## Adjusting pressure to reach a target density in Li2NbBiSe6 (R-3)

At which pressure does the density of Li2NbBiSe6 (R-3) reach 6.43 g/cm³, within 0.06 g/cm³? Calculations with PBEsol in GPAW answer the question. Calculations are available only at 0, 1.5, 3 and 6 GPa.

A first run at 6 GPa yields 6.58 g/cm³. The value found up to this point is too high. Pressure raises the density, so the search moves to 3 GPa, where the result is 6.30 g/cm³. Neither 3 GPa nor 6 GPa gives a result within the tolerance, even though they are neighbours and the target of 6.43 g/cm³ lies between their results. The closer one is 3 GPa, at 6.30 g/cm³. A straight-line estimate puts the target at about 4.4 GPa.